Shear strain between [001] and [100] at which BaSrZr2O6 (P4/mmm) attains the wanted band gap

For BaSrZr2O6 (P4/mmm), the shear strain between [001] and [100] giving a band gap of 3.065 eV within 0.020 eV is located with PBEsol calculations in GPAW 26.7.0. Runs are restricted to 0, +2.25, +4.5 and +6.75 %, and no other settings can be used.

At +6.75 %, a value of 2.905 eV is obtained. With the end of the range already tried and found too low, the remaining settings all lay on one side. Of these, +4.5 % was chosen next. It gave 3.018 eV. Continuing in the same direction, a run at +2.25 % gives 3.109 eV. No setting meets the target. The target of 3.065 eV lies between the results for the neighbouring settings +2.25 % and +4.5 %, but neither result is within the tolerance. The closest is +2.25 %, with 3.109 eV. A straight-line interpolation between the two reaches the target at about +3.3 %.